This search looks for a crystal among 13 crystals that contain antimony whose transverse speed of sound comes to 3.07 km/s, to within 0.06 km/s. Each is calculated in turn with PET-OMat-S in UPET 0.3.1. The table lists the known mean atomic mass of each candidate.

| candidate | mean atomic mass (u) |
|---|---|
| Ga4SbAs2N (Pmm2) | 70.56 |
| Al4Ga2Sb3P3 (Pm) | 58.80 |
| AlGa5Sb2As4 (P1) | 76.57 |
| B5SbAs3P (R3m) | 43.16 |
| Al3SbAsP (Imm2) | 51.43 |
| Pt7Sb (Fm-3m) | 185.92 |
| CdSb2 (Pna2_1) | 118.64 |
| Ga3InSbAs3 (Amm2) | 83.81 |
| Al3Ga3Sb4As2 (Cm) | 77.25 |
| IrSb3 (Im-3) | 139.38 |
| Al2GaSbAs2 (P3m1) | 65.88 |
| Al4Sb2AsP (Fmm2) | 57.17 |
| Al2Ga2InSb5 (R3m) | 91.70 |

For crystals that contain antimony, a higher mean atomic mass has mostly gone with a lower transverse speed of sound in earlier results. That trend steers the selection.

Starting point Pt7Sb, result 1.29 km/s. This lies below the target. A crystal with a lower mean atomic mass is tried next: Al2Ga2InSb5, at 91.70 u. The result is 2.25 km/s. The result is below target, so Al3SbAsP, with a lower mean atomic mass of 51.43 u, is next. It gives 3.20 km/s. Linear estimate: mean atomic mass near 56.94 u. Al4Sb2AsP, at 57.17 u, is nearest among those left and gives 3.07 km/s. This crystal is the one the search was looking for.